We have 12 crystals that contain lutetium. We want one with an effective hole mass of 0.863 mₑ, give or take 0.100 mₑ. Each candidate is calculated separately with r2SCAN in the unnamed code. Earlier calculations already give the band gap for each candidate. The table shows them.

```
candidate      structure  band gap (eV)
LuYAl2O6          P4/mmm          3.497
LuScV2O8           I-4m2          3.149
Lu2SnTe            I-42d          0.547
LuAlO3               R32          4.855
LuInO3              R-3c          1.909
NaLuS2              R-3m          2.677
LuAuO2          P6_3/mmc          2.746
Lu2O3              P-3m1          4.521
LuNbSiGeO8         I-4m2          3.343
LuYSi2O7              C2          5.376
LuYV2O8              I-4          3.056
LuNiSb      half-Heusler          0.309
```

Earlier results give us a hint for crystals that contain lutetium. Those with a larger band gap mostly have a larger effective hole mass as well. We let this guide the choice.

First up is LuNiSb, which gives 0.211 mₑ. The result is too low, so the next band gap should be larger. Lu2SnTe has 0.547 eV. It gives 0.541 mₑ. The value is below the target. Next comes a crystal with a larger band gap: LuInO3, at 1.909 eV. Its result is 0.843 mₑ. This is close enough to 0.863 mₑ. So this crystal is the one we wanted.